The runs below search for the biaxial strain in the (001) plane that gives FeCo2NiB2 (Cm) a volume per atom of 8.963 Å³, allowing 0.010 Å³ either way. They were done with PET-OMat-S in UPET. Within this data set, results can only be looked up at -1, 0, +1 and +2 %.

At +1 %, the first calculation gives 8.864 Å³.

The current value is too low, and stretching a crystal usually gives it more volume. The search therefore moves to +2 %, which gives 8.964 Å³. That lies close enough to the target of 8.963 Å³, so no further runs are needed.